At which biaxial strain in the (11-20) plane does the effective hole mass of Ba3SrTa2O9 (P-3m1) reach 1.59 mₑ, within 0.01 mₑ? Calculations with AM05 in SIESTA answer this. Only the values -2, -1, 0 and +1 % can be sampled in the calculations.

At 0 %, the first run gives 1.72 mₑ.

This is too high. One run does not show which way to go, so a second run is made at -1 %. It gives 1.64 mₑ.

A linear estimate from the last two runs puts the target near -1.6 %. The closest setting is -2 %. It gives 1.59 mₑ.

The value is within the tolerance. No further runs are needed. The search took three runs.